We look for the strain along [100] under uniaxial stress at which the volume per atom of NbAlO4 (C2/m) equals 11.97 Å³, allowing a tolerance of 0.01 Å³. The answer comes from calculations with LAK in VASP 6.6.1. Keep in mind that runs exist only for -2.4, -1.2, 0, +1.2 and +2.4 %, so the answer must be one of these settings.

The first run, at 0 %, gives 11.91 Å³. Because stretching a crystal usually gives it more volume, a result that is too low tells us which side to search on. The next run uses +2.4 % and gives 12.03 Å³.

From the last two runs, a linear estimate places the target at roughly +1.2 %. The next run is at +1.2 %, the closest available setting, and yields 11.97 Å³. The value is within the tolerance, which completes the search after three runs.